The task is to find the biaxial strain in the (111) plane that brings the density of ScNiSb (half-Heusler) to 6.76 g/cm³, within 0.01 g/cm³, using PBEsol in VASP 6.6.1. The runs available to us cover -0.5, 0, +0.5 and +1 %, and nothing in between.

We start at 0 % and get 6.81 g/cm³. Here is the reasoning. The value is too high, and stretching a crystal usually lowers its density. Following that, we pick +0.5 % and get 6.76 g/cm³. Here the result is inside the tolerance, and the search is done after two runs.